We search 8 point defects in crystals that contain tantalum for one with a defect formation energy of 3.4 eV to within 0.2 eV. Candidates are calculated one after another using rev-vdW-DF2 in Quantum ESPRESSO 7.5.

As a starting point, the table below gives the outward shift of the neighbours of each candidate, taken from earlier calculations.

| candidate | crystal structure | defect | mean outward shift of neighbours (Å) |
|---|---|---|---|
| TaMoSe4 | P-6m2 | Se vacancy (next to 3 Mo), cell of 23 atoms | −0.03 |
| TaNbSeS3 | P3m1 | Se vacancy, cell of 23 atoms | 0.15 |
| Ta2PdS6 | C2/m | Pd-on-S antisite (site 2 of 3), cell of 27 atoms | 0.02 |
| TaMoS4 | P-6m2 | Ta-on-Mo antisite, cell of 24 atoms | 0.02 |
| TaWSe4 | P-6m2 | W-on-Se antisite (next to 3 W), cell of 24 atoms | −0.19 |
| TaWMo2S8 | P3m1 | Ta-on-Mo antisite (site 1 of 2), cell of 36 atoms | 0.03 |
| TaWTeS3 | P3m1 | W vacancy, cell of 23 atoms | −0.01 |
| TaWS4 | P-6m2 | S vacancy (next to 3 Ta), cell of 23 atoms | 0.15 |

In point defects in crystals that contain tantalum, as earlier results show, those with a larger outward shift of the neighbours mostly have a lower defect formation energy. The search is directed accordingly.

A first calculation for the W vacancy in TaWTeS3 yields 3.0 eV.

Because this is too low, the search moves to the Se vacancy in TaMoSe4, a crystal with a smaller outward shift of the neighbours of −0.03 Å. Its result is 3.3 eV.

With this result, the crystal sought has been found, after two runs in total.